The task is to find which of 10 crystals that contain sulfur has a density of 6.93 g/cm³, within 0.10 g/cm³. For this, the density of one candidate after another is calculated with PBE+D3(BJ), using GPAW. The table below gives the known mean atomic mass of all candidates.

| candidate | mean atomic mass (u) |
|---|---|
| Ga4Se3S3 (P2/m) | 61.20 |
| In2SeS (R3m) | 85.17 |
| MgCdSeS (P3m1) | 61.94 |
| Nb3MoSe3S5 (Pm) | 64.32 |
| Nb3WSeS7 (P3m1) | 63.83 |
| ZnCdAs2S6 (C2) | 52.00 |
| HfPt2S6 (P-31m) | 84.56 |
| Al8Te4Se3S (P3m1) | 62.20 |
| Ga3InSe2S2 (Pm) | 68.26 |
| HfSeS (P3m1) | 96.51 |

Earlier results for crystals that contain sulfur show that those with a higher mean atomic mass mostly have a higher density. This is used to guide the choice of the next candidate.

A value of 5.14 g/cm³ is obtained for In2SeS, the first candidate. A higher mean atomic mass should bring the value up, so HfSeS is chosen, with 96.51 u. Its result is 7.01 g/cm³. This crystal is therefore the one that was looked for, and the search is complete.